This part concerns In2Ge2O7 (C2/m). Using PBE calculations in GPAW 26.7.0, I search for the share of O replaced by N at which its maximum gap near the Fermi level is 0.982 eV, give or take 0.050 eV. For this question I am limited to the settings 0, 4.76, 7.14 and 14.29 %, and I cannot place runs between them.

My first calculation was at 7.14 %. The result is 0.875 eV. That is too low, but from one run I cannot yet say which way the setting should change. A second run at 0 % gives 1.753 eV. The runs at 0 % and 7.14 % lie on either side of the target. At 4.76 %, between the two, I get 1.003 eV. With 1.003 eV at 4.76 %, the target of 0.982 eV is met. In all I made three runs.